To locate the pressure giving a volume per atom of 19.1 Å³ (within 0.1 Å³) for TiSe2 (CdI2 type), a series of LDA calculations was run in VASP. The grid of settings comprised 0, 1, 2 and 4 GPa only.

The search began at 4 GPa, where the value was 18.6 Å³. Because pressure lowers the volume per atom, and the result up to that point was too low, 1 GPa was chosen next. It gave 19.4 Å³.

According to a linear estimate based on the last two runs, the target lay at about 2.1 GPa. The next run was therefore made at 2 GPa, giving 19.1 Å³. With 19.1 Å³ at 2 GPa, the target was reached after three runs.